The lattice parameter a of WSe2 (P6_3/mmc) as a function of pressure

The question considered here is the pressure at which WSe2 (P6_3/mmc) attains a lattice parameter a of 3.222 Å, with a tolerance of 0.003 Å. Calculations with PET-OMAD-S+D3(BJ), carried out in UPET, are used to answer it. Calculations are available only at 0, 1.5, 3 and 6 GPa.

Starting at 0 GPa, the calculation gives 3.236 Å. Pressure usually shortens the lattice parameters, as is known. As the value so far is too high, the search continues with 1.5 GPa, which produces 3.222 Å. This satisfies the tolerance. The search therefore ends, having required two runs in total.